Among 11 films that contain nickel, one with a net spin moment per atom of 1.24 μB, within 0.06 μB, was sought by calculating candidates in sequence with SIESTA 5.4.2 and WC. I took the structures from an earlier relaxation with PBEsol.

For each candidate, the density of states near the Fermi level was already available from earlier calculations. These values are as follows.

| candidate | crystal structure | film | DOS within 0.2 eV of the Fermi level (states/eV per atom) |
|---|---|---|---|
| Mn2Ni3Pd3(111) | – | 8 Å, Pd at the surface | 1.045 |
| CoNi4(001) | C2/m | 5.2 Å | 1.527 |
| MnFeNi(100) | I4mm | 3.6 Å | 1.173 |
| FeCoNi(100) | I4mm | 6.1 Å | 0.983 |
| Fe5Co4Ni(110) | P4/mmm | 7.9 Å | 0.687 |
| CoNiPd2(110) | Pmm2 | 4.3 Å | 1.235 |
| Fe5CoNi4(110) | P2/m | 8.5 Å | 0.938 |
| NiCu(110) | C2/m | 4.7 Å | 1.339 |
| CoNi(110) | P4/mmm | 5.1 Å | 1.566 |
| MnNi(110) | CsCl type | 4.1 Å | 0.589 |
| Ni3Pd(110) | Pmmm | 4.1 Å | 1.919 |

In earlier results for films that contain nickel, those with a higher density of states near the Fermi level mostly had a smaller net spin moment per atom. I relied on this when choosing the next candidate. A first calculation for Fe5Co4Ni(110) gave 2.16 μB. With the result too high, a higher density of states near the Fermi level was called for, and MnFeNi(100) (1.173 states/eV per atom) came next, giving 2.29 μB. The result for MnFeNi(100) moved away from the target, against the rule of thumb, so the density of states near the Fermi level is not all that counts. As the result was above the target, the next candidate needed a higher density of states near the Fermi level. Ni3Pd(110), with 1.919 states/eV per atom, gave 0.63 μB. I estimated the required density of states near the Fermi level at about 1.645 states/eV per atom with a straight line through the last two points. CoNi(110), at 1.566 states/eV per atom, was the closest match left and gave 1.26 μB. That places the crystal within the tolerance, and the search among the candidates ended there.